## Search among crystals of space group Pm that contain sulfur for a given band gap

Which of 12 crystals of space group Pm that contain sulfur has a band gap of 1.4 eV, within 0.1 eV? The band gap is calculated with r2SCAN in GPAW 26.7.0, one candidate at a time.

Candidates and their mean atomic masses, known in advance:

\begin{tabular}{lr}
\hline
candidate & mean atomic mass (u) \\
\hline
Zn2SeS & 60.45 \\
ZrSi4Sn3S2O14 & 35.33 \\
Mg6TeSe3S2 & 47.87 \\
In4TeS3 & 85.38 \\
Cd10Te3Se5S2 & 98.29 \\
ZnPb3SeS3 & 107.77 \\
ZnCd3S4 & 66.36 \\
Cd4SeS3 & 78.10 \\
Hg4SeS3 & 122.19 \\
Zn4SeS3 & 54.58 \\
Mg3ZnSeS3 & 39.18 \\
NaAgH2S2 & 32.83 \\
\hline
\end{tabular}

For crystals of space group Pm that contain sulfur, a higher mean atomic mass has mostly been found together with a smaller band gap in earlier results. The next candidate was selected on this basis.

For Zn2SeS, taken first, the band gap is found to be 2.1 eV.

Too high. Next is In4TeS3, whose mean atomic mass is higher (85.38 u). Result: 1.4 eV.

The crystal sought is therefore this one. No further candidates were examined.